The task is to find, among 10 crystals that contain lanthanum, a crystal with a density of states near the Fermi level of 0.9 states/eV per atom, within 0.1 states/eV per atom. Each candidate is calculated in turn with PBEsol in Quantum ESPRESSO. The table below lists the volume per atom for every candidate, taken from earlier calculations.

\begin{tabular}{lrr}
\hline
candidate & structure & volume per atom (Å³) \\
\hline
La2AlRuO6 & I4/m & 11.407 \\
La2TiFeO6 & Fm-3m & 11.886 \\
LaNi2P2 & I4/mmm & 14.932 \\
LaSe & rock salt & 27.278 \\
LaB2C2 & P4/mbm & 11.328 \\
La2Mn2I & P-6m2 & 24.450 \\
LaCoAgGe2 & I-4m2 & 18.494 \\
LiLaGeP2 & Pmmm & 18.838 \\
LaPd2Sb2 & P4/nmm & 22.362 \\
SrLa & R-3m & 41.052 \\
\hline
\end{tabular}

For crystals that contain lanthanum, earlier results suggest a simple guide: a larger volume per atom usually comes with a higher density of states near the Fermi level.

We start with LiLaGeP2, whose density of states near the Fermi level comes out as 0.3 states/eV per atom. The value falls short, so we look for a larger volume per atom. La2Mn2I has 24.450 Å³ and gives 1.1 states/eV per atom. Linear estimate from the last two results: a volume per atom of about 23.047 Å³. The nearest remaining candidate is LaPd2Sb2, with 22.362 Å³, and it gives 0.4 states/eV per atom. After three runs, the search ends without a match. Judging by the results so far and the rule that guided the search, the crystal we want should have a volume per atom between 22.362 Å³ and 24.450 Å³, but none of the untried candidates falls in that range. The closest result came from La2Mn2I, at 1.1 states/eV per atom.